The target was a band gap of 3.32 eV, within 0.20 eV, for MgO (CsCl type), to be reached by choosing the volume per atom. The calculations were done with PBEsol in the unnamed code. Runs were possible only at 4.816, 5.557, 6.02, 6.207, 6.573, 7.303, 7.668, 8.033, 8.763 and 9.027 Å³.

The first calculation was done at 8.763 Å³ and gave 2.85 eV. The result lay below the target, and a second point was needed to find the direction. At 8.033 Å³ the value was 3.74 eV. Between the adjacent settings 8.033 Å³ and 8.763 Å³, the result passed through 3.32 eV without either value landing within the tolerance. The recorded best was 8.033 Å³, with 3.74 eV. On a straight line between the two results, the target would be reached at about 8.38 Å³.